## Search among crystals of four elements for a given transverse speed of sound

Which of 11 crystals of four elements has a transverse speed of sound of 2.211 km/s, within 0.060 km/s? The transverse speed of sound is calculated with PET-OMat-S in UPET 0.3.1, one candidate at a time. The mean atomic mass of the candidates, known in advance, is listed below.

\begin{tabular}{lr}
\hline
candidate & mean atomic mass (u) \\
\hline
Ti2TaNbAl12 (Pmmm) & 43.34 \\
Fe2Ni4PtIr (Pmm2) & 91.72 \\
Ga2InAs2P (I-4m2) & 72.51 \\
PdPtTe2S2 (P2/m) & 103.47 \\
Ti2V2PdSi3 (Pmmm) & 48.54 \\
MnCr3Co4Ge4 (C2/m) & 61.43 \\
Ba2HfSe2S2 (I4/mmm) & 96.46 \\
HfMn3Fe3Ge6 (P2) & 72.82 \\
Nb8AlNi2Si (P422) & 76.31 \\
K2Na4MnCl8 (I4/mmm) & 33.91 \\
ZnAu2GeTe4 (I-4) & 130.29 \\
\hline
\end{tabular}

The search is guided by a trend seen in earlier results for crystals of four elements: where the mean atomic mass is higher, the transverse speed of sound is mostly lower.

1. For the first candidate, Nb8AlNi2Si, the transverse speed of sound comes out as 3.174 km/s.
2. Too high, so the search moves to a higher mean atomic mass. The choice is PdPtTe2S2, with 103.47 u, which gives 1.759 km/s.
3. A linear estimate from the last two results points to a mean atomic mass of about 94.79 u. The closest remaining candidate is Ba2HfSe2S2, at 96.46 u, which gives 2.222 km/s.

The result lies within the tolerance, so this crystal is the one sought. The search took three runs.